### Finding the strain along [001] under uniaxial stress that gives SrCaZr2O6 (I-42m) a set minimum direct gap

Find, with PBEsol in GPAW 26.7.0, the strain along [001] under uniaxial stress that gives SrCaZr2O6 (I-42m) a minimum direct gap of 3.705 eV within 0.007 eV. The search is restricted to the settings -2, -1, 0, +1 and +2 %.

Start at 0 %, which gives 3.763 eV.

The value exceeds the target. A second run at -1 %, to find the direction, gives 3.798 eV.

A straight line through the last two runs reaches the target near +1.7 %. The nearest available setting, +2 %, gives 3.704 eV.

This is within the tolerance of the target, so the search ends.

The table below gathers these runs in sequence.

```
strain (%),minimum direct gap (eV)
0,3.763
-1,3.798
2,3.704
```